Among 8 crystals that contain hafnium, one with a minimum direct gap of 1.559 eV, within 0.200 eV, is sought. Calculations with HISS in the unnamed plane-wave code are run one candidate at a time. The volume per atom of every candidate is known from earlier calculations. We list them below.

```
candidate	volume per atom (Å³)
BaSrHf2O6 (Imm2)	14.02
Hf2SiGeO8 (I-4m2)	11.08
HfCdN2 (P3m1)	13.46
HfZn2SiO6 (R3)	9.83
HfGeO4 (I4_1/a)	10.19
MgHfN2 (P3m1)	12.31
HfMnIrGe (F-43m)	14.53
HfZnN2 (P3m1)	11.97
```

For crystals that contain hafnium, earlier results link the volume per atom and the minimum direct gap. A larger volume per atom mostly means a smaller minimum direct gap. The choice of candidates follows this rule.

For BaSrHf2O6, the first candidate, the calculated minimum direct gap is 6.393 eV. The result is above the target. The next choice is HfMnIrGe, with a larger volume per atom of 14.53 Å³. It gives 1.469 eV. The value fits the target within the tolerance. The search ends after two runs.